## Reaching a target volume per atom in ZrO2 (P2_1/c) by varying the share of Zr replaced by Hf

The aim is to find the share of Zr replaced by Hf at which the volume per atom of ZrO2 (P2_1/c) reaches 11.544 Å³, within 0.020 Å³. Calculations with PBEsol in VASP 6.6.1 are used to answer this. Only the settings 0, 25, 50, 75 and 100 % were available for the runs.

Starting from 100 %, the first result is 11.284 Å³.

The opening run sat at one end of the available settings, and the value it produced was too low. The remaining candidates all lie on one side, so 50 % comes next. Its result is 11.463 Å³.

A straight line through the last two runs reaches the target at about 27 %. The nearest available setting is 25 %, which gives 11.553 Å³.

That value is close enough to the target of 11.544 Å³, and no further runs are needed.

The following table gathers every run from the preceding description, in chronological order.

```
share replaced (%)  volume per atom (Å³)
100                               11.284
50                                11.463
25                                11.553
```